The target was a lattice parameter a of 7.95 Å, within 0.01 Å, among 8 crystals of space group P4/mbm that contain fluorine. Each candidate was calculated separately with r2SCAN in VASP 6.6.1.

Each candidate was listed with its mean atomic mass, which was known beforehand.

<table>
<tr><th>candidate</th><th>mean atomic mass (u)</th></tr>
<tr><td>Cs3PtF5</td><td>76.5</td></tr>
<tr><td>Cs3PdF5</td><td>66.7</td></tr>
<tr><td>RbAlF4</td><td>31.4</td></tr>
<tr><td>Cs3NiF5</td><td>61.4</td></tr>
<tr><td>K3SiF7</td><td>25.3</td></tr>
<tr><td>Tl3SiF7</td><td>70.4</td></tr>
<tr><td>Cs3CuF5</td><td>61.9</td></tr>
<tr><td>Tl3GeF7</td><td>74.4</td></tr>
</table>

In earlier results for crystals of space group P4/mbm that contain fluorine, those with a higher mean atomic mass had mostly shown a larger lattice parameter a. The candidates were selected on this basis.

1. The first candidate was Cs3NiF5, with a lattice parameter a of 7.84 Å.
2. The result fell short of the target, and Cs3CuF5, whose mean atomic mass was 61.9 u, was chosen for its higher mean atomic mass. It gave 7.80 Å.
3. Cs3CuF5 did not follow the expected trend. Its result lay further from the target, showing that more than the mean atomic mass mattered, and the search continued from there. A result that low called for a higher mean atomic mass. The next candidate, Cs3PdF5, with a mean atomic mass of 66.7 u, gave 7.86 Å.
4. A linear estimate from the last two results placed the target near a mean atomic mass of 73.9 u. The closest remaining candidate was Tl3GeF7, at 74.4 u, which gave 7.95 Å.

With this result, the crystal that had been sought was found after four runs.